Calculations with PBEsol in GPAW are used to determine the share of Pd replaced by Cu at which Pd (fcc) attains a lattice parameter a of 3.66 Å, to within 0.01 Å. The search is confined to the settings 0, 25, 75 and 100 %, since these are the only ones at which a run can be made.

The first run, at 25 %, gives 3.82 Å.

Being too high, this calls for a change of setting, but its direction cannot be told from one run. A second run at 75 % gives 3.66 Å.

This lies within the tolerance, and the search ends here.